## Screening crystals that contain tin for a given mean nearest-neighbour distance

Among 12 crystals that contain tin, I searched for one whose mean nearest-neighbour distance equals 2.18 Å to within 0.03 Å, using SevenNet-l3i5 calculations in SevenNet 0.13.0, one candidate at a time.

For all candidates, the mean atomic mass is known beforehand. The values are listed below.

| candidate | structure | mean atomic mass (u) |
|---|---|---|
| ZrSnPb2O6 | Cm | 72 |
| Ni3Pd3Sn2 | Pmm2 | 92 |
| Sr2ZrSnO6 | Pmna | 48 |
| HgGeSnO | R3m | 102 |
| Si4SnC5 | R3m | 29 |
| Ge5Sn3 | P-43m | 90 |
| Ge4Sn | I-4m2 | 82 |
| MgSnN2 | R3m | 43 |
| HfSn3Se2S6 | C2 | 74 |
| CsYSn2O6 | I-42m | 56 |
| KLaSn2O6 | Amm2 | 51 |
| Pd5PtSn8 | P2/m | 120 |

For crystals that contain tin, earlier calculations show that the mean nearest-neighbour distance mostly rises with the mean atomic mass: a higher mean atomic mass usually comes with a larger mean nearest-neighbour distance. This guided my choice.

The mean nearest-neighbour distance of HgGeSnO, the first candidate, is 2.28 Å. Since the result exceeds the target, the next candidate has a lower mean atomic mass. I took Ni3Pd3Sn2 (92 u) and obtained 2.70 Å. The result for Ni3Pd3Sn2 moved away from the target, contrary to the rule of thumb, so the mean atomic mass is clearly not the only factor. I continued the search from here. Since the result exceeds the target, the next candidate has a lower mean atomic mass. I took MgSnN2 (43 u) and obtained 2.07 Å. Drawing a straight line through the two most recent results gives a mean atomic mass of roughly 52 u. I therefore calculated KLaSn2O6 (51 u), the nearest candidate left, and obtained 2.21 Å. With this result, the crystal meets the target value 2.18 Å, and no further candidates were needed.